### Adjusting the biaxial strain in the (100) plane to set the in-plane stress of GaIn2BAs4 (I-4)

This section asks which biaxial strain in the (100) plane gives GaIn2BAs4 (I-4) an in-plane stress of 1.082 GPa, within 0.200 GPa. Each run is a PBEsol calculation in GPAW. Runs are only possible at the following settings: -2, -1, +1 and +2 %.

The search begins at −1 %, with a result of −1.193 GPa.

It is well established that more stretching needs more tensile stress. With the current value too low, the sensible next choice is +2 %, and it yields 2.155 GPa.

A straight line through the last two runs reaches the target at about +1.0 %. The nearest available setting is +1 %, which gives 1.115 GPa.

The result falls within the tolerance, which completes the search in three runs.